For TiRuPb2O6 (I4/m) I look for the strain along [001] under uniaxial stress that brings the transverse strain to -0.393 % within 0.050 %. The runs are SevenNet-0 calculations done in SevenNet. The available settings are limited to -1.6, -0.8, +0.8 and +1.6 %. No other settings can be run.

At +0.8 % the result is -0.297 %.
So far the result is too high. It is known that a crystal that is stretched in one direction usually shrinks across it. This points me to +1.6 %, and that run gives -0.572 %.
No available setting meets the target. The neighbouring settings +0.8 % and +1.6 % give results on either side of -0.393 %, and neither is close enough. I report +0.8 % as the closest, with -0.297 %, and estimate by linear interpolation that the target would be reached at about +1.08 %.